Among 10 crystals of space group R3m, I looked for one with an effective hole mass of 0.315 mₑ, within 0.010 mₑ, calculating one at a time with r2SCAN+rVV10 in VASP. These calculations start from structures that had already been relaxed with PBE+D3(BJ). Earlier calculations already give the minimum direct gap of every candidate, listed below.

```
candidate  minimum direct gap (eV)
As4Te3S3                       0.4
ScAsTeSe2                      0.9
Sb2Te2S                        0.5
InSbTeSe2                      1.1
WMoS4                          1.7
ScInTeSe2                      1.6
Cd2PI                          0.4
BiSb3S6                        0.4
GeSnP2                         1.2
SbAsTeSe2                      0.4
```

Earlier results for crystals of space group R3m show that those with a larger minimum direct gap mostly have a larger effective hole mass as well, so I used that to guide the choice.

I started with ScInTeSe2, which gave 0.360 mₑ. That is too high, so the next candidate needed a smaller minimum direct gap: GeSnP2, with 1.2 eV. It gave 0.320 mₑ. That puts it within the tolerance, so I stopped the search with this crystal.